Using r2SCAN+rVV10 in VASP 6.6.1, I searched for the pressure that brings the density of ZrTiPb2O6 (P4/mmm) to 8.369 g/cm³, within 0.020 g/cm³. The available settings are 0, 3, 6, 9 and 12 GPa. No runs are possible between or beyond these values.

I began with a run at 9 GPa and got 8.501 g/cm³. At this point the result was too high. It is known that pressure raises the density, and that told me which side to search on. The next setting was 6 GPa, with a result of 8.382 g/cm³. Since this lies within the tolerance, no further runs were needed. The search took two runs in total.